**Effect of biaxial strain in the (001) plane on the band gap of AlGa4As5 (I-4), with a target value in view**

Using LDA in VASP, I look for the biaxial strain in the (001) plane at which AlGa4As5 (I-4) reaches a band gap of 0.651 eV, within 0.010 eV. Runs are available at 0, +0.5, +1 and +1.5 % and at no other settings.

My first run is at +1.5 %. It gives 0.581 eV. My first run used the setting at one end of the range, and its result came out too low. That leaves only settings on one side, so I ran +1 % next, which gives 0.655 eV. The value is close enough to 0.651 eV, so I end the search after two runs. By interpolation, the setting for exactly 0.651 eV is about +1.027 %.